Objective: identify which of 12 crystals that contain arsenic has an isotopically pure lattice thermal conductivity at 300 K of 29 W/(m K), within 1 W/(m K). The isotopically pure lattice thermal conductivity at 300 K is calculated with PET-MAD-S 1.6 in UPET 0.3.1, one candidate at a time. Candidate transverse speeds of sound from earlier calculations are tabulated below.

| candidate | structure | transverse speed of sound (km/s) |
|---|---|---|
| Al5As3P2 | R3m | 3.646 |
| In3SbAsP | P3m1 | 2.121 |
| Al2InAsP2 | P3m1 | 3.161 |
| Al4GaAs5 | I-4 | 3.159 |
| In7Sb6As | R3m | 1.954 |
| Al2SbAs | P3m1 | 2.844 |
| AlGa5As2P4 | P3m1 | 3.281 |
| AlIn5As2P4 | P3m1 | 2.499 |
| Al3InAs4 | P-43m | 2.879 |
| In3Sb2As | Imm2 | 1.952 |
| GaAs | zinc blende | 2.784 |
| Al2SbAs | Pmn2_1 | 2.896 |

Guide for crystals that contain arsenic: a higher transverse speed of sound mostly means a higher isotopically pure lattice thermal conductivity at 300 K, according to earlier results.

1. The first candidate is Al2InAsP2, with an isotopically pure lattice thermal conductivity at 300 K of 25 W/(m K).
2. To raise the value, a crystal with a higher transverse speed of sound is taken: AlGa5As2P4, at 3.281 km/s. Its result is 29 W/(m K).

This crystal meets the target of 29 W/(m K) within tolerance. The search ends after two runs.